Searching crystals of two elements for a chosen band gap

Here we look for a crystal with a band gap of 8.25 eV, within 0.20 eV, among 13 crystals of two elements. One candidate at a time is calculated with LDA using GPAW. These calculations start from structures that had already been relaxed with r2SCAN. The following table shows the mean atomic mass of each candidate, known in advance.

```
candidate  structure  mean atomic mass (u)
AlN         P4_2/mnm                 20.49
Ni3Sn         I4/mmm                 73.70
GePb7          P-43m                190.38
SiTe2          I-42d                 94.43
PdGe2           Cmce                 83.89
NbH           I4/mmm                 46.96
MgTe       NiAs type                 75.95
TaB2          P6/mmm                 67.52
SiC2            P3m1                 17.37
Ba3Ca          Fm-3m                113.02
ZrO2        P4_2/mnm                 41.07
BeF2          P3_121                 15.67
BaO        rock salt                 76.66
```

What do earlier results for crystals of two elements tell us? Mostly, a higher mean atomic mass goes together with a smaller band gap, and we will let this guide the choice. To start, we calculate SiTe2 and obtain 1.07 eV. That falls short, so the next candidate is BeF2, with a lower mean atomic mass of 15.67 u. Its result is 8.18 eV. That value is close enough to the target of 8.25 eV, and this crystal is the one the search was after. It took two runs.